Target in-plane stress for Nb3ReSe4S4 (P3m1): a search over the biaxial strain in the (0001) plane

At which biaxial strain in the (0001) plane does the in-plane stress of Nb3ReSe4S4 (P3m1) come to -2.14 GPa, within 0.40 GPa? I answered this with calculations using PBE+D3(BJ) in GPAW. Only -2, -1, +1 and +2 % can be used as settings.

I started at +2 %, which gives 4.02 GPa. The value so far is too high. Since more stretching needs more tensile stress, I moved to -1 %, which gave -2.10 GPa. The value is within the tolerance, so the search was complete after two runs.